The task: find the share of Se replaced by Te at which ZrTiSe4 (single layer) has a lattice parameter b of 6.68 Å, to within 0.02 Å. Each run is a PBE calculation in SIESTA. Keep in mind that runs can be done at 0, 25, 50, 75 and 100 % and nowhere in between.

The search begins at 100 %, which gives 6.76 Å. The first result, taken at an end of the range, was too high. That leaves settings on one side only, so we go on with 50 %, which yields 6.57 Å.

A straight line through the last two runs reaches the target at about 79 %. The nearest available setting is 75 %, which gives 6.67 Å. That is close enough to the target of 6.68 Å, and we are done after three runs.